Dependence of the Debye temperature of FeNi3 (Cu3Au type) on share of Ni replaced by Co

For FeNi3 (Cu3Au type), the share of Ni replaced by Co is sought at which the Debye temperature equals 458.1 K within 2.0 K. All runs use PET-OMat-S in UPET. Calculations are available only at the following settings: 0, 33.3, 66.7 and 100 %.

At 0 %, the starting point, the result is 490.3 K. Too high a value at the very first setting, which lies at one end of the range, leaves settings on one side only. Of these, 33.3 % is tried next and gives 483.5 K.

The last step went the right way but not far enough, so the next run goes further, to 66.7 %. It gives 458.6 K. That result meets the target of 458.1 K within the tolerance, so no further runs are needed.